# Biaxial strain in the (0001) plane as a means of setting the band gap of Mo2Te3Se (P3m1)

The question addressed here is what biaxial strain in the (0001) plane gives Mo2Te3Se (P3m1) a band gap of 0.576 eV, allowing a deviation of 0.020 eV. It is answered by calculations with LDA in Quantum ESPRESSO 7.5. The geometries were taken from an earlier relaxation performed with rev-vdW-DF2. The setting may take the values -1.2, 0, +1.2 and +2.4 % and no others.

The value obtained at 0 %, the starting point, is 0.518 eV. A second run at +2.4 % is needed to find the direction, since the value so far is too low. It returns 0.258 eV. The previous step increased the distance from the target. A run on the other side, at -1.2 %, gives 0.570 eV. This result is close enough to the target, within the stated tolerance, and the search ends at this point.

The following table gives all runs described above, in the order in which they were made.

```
strain (%),band gap (eV)
0,0.518
2.4,0.258
-1.2,0.570
```